Calculations with PBE+D3(BJ) in GPAW are used to find at which biaxial strain in the (0001) plane the density of LuTlPI (R3m) equals 7.82 g/cm³, within 0.02 g/cm³. Calculations are available only at -3.6, -2.4, -1.2 and 0 %.

At 0 %, the first calculation gives 7.45 g/cm³.

The value found up to this point is too low. Stretching a crystal usually lowers its density, so the search moves to -1.2 %, where the result is 7.57 g/cm³.

By a linear estimate from the last two runs, the target lies at about -3.7 %. The closest setting that can be used is -3.6 %, and it gives 7.82 g/cm³.

The result is within the tolerance, and with that the search is complete after three runs.